The aim is to find the biaxial strain in the (001) plane at which SrPd2Sb2 (I4/mmm) has a density of 7.85 g/cm³, to within 0.01 g/cm³. Calculations were performed with PBEsol using VASP. Calculations are available only at the following settings: -0.75, 0, +0.75 and +1.5 %.

At 0 %, the initial calculation yields 7.80 g/cm³. As stretching a crystal usually lowers its density, and the value obtained so far was too low, the search continued with -0.75 %. The result was 7.85 g/cm³. As the result falls within the tolerance, the search is complete.